# Formation energy among crystals that contain vanadium

Out of 14 crystals that contain vanadium, which one has a formation energy of -1.29 eV/atom (within 0.07 eV/atom)? To find out, we calculated the formation energy for the candidates one after the other, using r2SCAN in VASP 6.6.1.

We start from the mean nearest-neighbour distances of the candidates, which were calculated before:

| candidate | structure | mean nearest-neighbour distance (Å) |
|---|---|---|
| VCo3 | Cu3Au type | 2.459 |
| Ta3VW2N6 | Pmm2 | 2.178 |
| Cs2LiVS4 | Fddd | 2.539 |
| RbV2BiO6 | I-42m | 2.070 |
| Hf2TaVO8 | Cmm2 | 2.009 |
| TaNbV4N6 | Amm2 | 2.087 |
| VCuI2F | P2/m | 2.449 |
| Nb3VWC5 | R3m | 2.182 |
| V3Cu2TeS6 | P-62m | 2.329 |
| Ti2VCN2 | I4mm | 2.075 |
| Hf2VC3 | P2_1/m | 2.189 |
| YV6Sn6 | P6/mmm | 2.798 |
| VPbNO2 | P4/mmm | 2.089 |
| TaNbVC3 | P-3m1 | 2.175 |

Our choice was guided by earlier results for crystals that contain vanadium, where those with a larger mean nearest-neighbour distance mostly also have a higher formation energy. The first candidate is Hf2VC3, and its formation energy comes out as -0.89 eV/atom. This is higher than we want, so we went to TaNbV4N6, whose mean nearest-neighbour distance of 2.087 Å is smaller. We get -1.27 eV/atom. This crystal fits the target of -1.29 eV/atom, and the search ends after two runs.